Screening crystals of space group I-4 by minimum direct gap

This search covers 8 crystals of space group I-4. The target is a minimum direct gap of 2.34 eV, within 0.05 eV. We run r2SCAN0 in VASP for one candidate at a time. The structures used here come from an earlier relaxation with HSE06, which is another method. The mean atomic mass of each candidate is already known. It is listed below.

| candidate | mean atomic mass (u) |
|---|---|
| Li2AlGaSe4 | 53.3 |
| AlGaAu2Se4 | 100.8 |
| AlGaCu2Se4 | 67.5 |
| Ga4InSb4P | 91.2 |
| Al4InSb4P | 74.1 |
| AlGaAg2Se4 | 78.5 |
| InB4Sb4P | 67.6 |
| GaInCuAgSe4 | 84.0 |

This rule holds for crystals of space group I-4 in earlier results: if the mean atomic mass is higher, the minimum direct gap is mostly smaller. It guides the search.

Candidate 1 is Al4InSb4P. We get a minimum direct gap of 2.88 eV.

The result is too high, so we go to a higher mean atomic mass. The next candidate is GaInCuAgSe4 (mean atomic mass 84.0 u). We get 1.92 eV.

A linear estimate from the last two results gives a mean atomic mass of about 79.7 u. Among the crystals left, AlGaAg2Se4 is nearest, at 78.5 u. It gives 2.78 eV.

The target was 2.34 eV. Based on the results and the rule behind the search, the mean atomic mass of the wanted crystal should lie between 78.5 u and 84.0 u. No candidate left to try has a mean atomic mass there. The nearest value came from GaInCuAgSe4: 1.92 eV.